**Adjustment of biaxial strain in the (100) plane to obtain a given band gap in SiO2 (I-4m2)**

At which biaxial strain in the (100) plane does the band gap of SiO2 (I-4m2) come to 6.539 eV, within a tolerance of 0.003 eV? This is established through calculations with WC using SIESTA. Structural relaxation preceded these calculations and was performed with PBEsol. The set of permitted settings comprises -1.5, -0.75, 0, +0.75 and +1.5 % and nothing beyond these.

The starting point is 0 %, which gives 6.509 eV. This value is too low, and a single run does not indicate in which direction to proceed. A second run is therefore made at −0.75 %, giving 6.537 eV. The target is thereby reached within the tolerance, and the search closes after two runs.